**Selecting from crystals that contain indium by band gap**

Exercise: search 15 crystals that contain indium for a band gap of 2.892 eV. The tolerance is 0.100 eV. We calculate one candidate at a time with mBJ in VASP. Before these calculations, all structures had been relaxed with PBEsol.

The following table lists the mean atomic mass of each candidate, which is known beforehand.

| candidate | structure | mean atomic mass (u) |
|---|---|---|
| AlGaIn2N4 | I-4 | 47.8 |
| AlIn3O6 | R3 | 46.7 |
| InAlN2 | P-4m2 | 42.5 |
| GaIn3As2P2 | Pm | 78.2 |
| AlInO3 | R3c | 38.0 |
| ScAlGaInN4 | P2/m | 39.1 |
| GaInSb2 | R3m | 107.0 |
| Y2ScAlIn4N8 | P3m1 | 51.3 |
| AlIn3As4 | Cm | 83.9 |
| YAl2InN4 | I-4 | 39.2 |
| InS | Pnnm | 73.4 |
| GaInCu2Te4 | I-4 | 102.8 |
| AlIn2As3 | Cm | 80.2 |
| In3As2N | Imm2 | 84.7 |
| Ga3InN4 | P3m1 | 47.5 |

Earlier results give us a guide for crystals that contain indium. In them, the mean atomic mass and the band gap mostly move in opposite directions. So a higher mean atomic mass points to a smaller band gap.

Step 1: calculate AlInO3. The result is 4.276 eV. The last result lies above the target. We pick GaIn3As2P2, since its mean atomic mass of 78.2 u is higher. Its result is 0.964 eV. The linear estimate gives a mean atomic mass of 54.8 u. The best match left is Y2ScAlIn4N8, at 51.3 u. The calculation gives 1.897 eV. Too low. Next comes ScAlGaInN4, with a lower mean atomic mass of 39.1 u. It yields 2.924 eV. This is within the tolerance. So this crystal is the one we were looking for.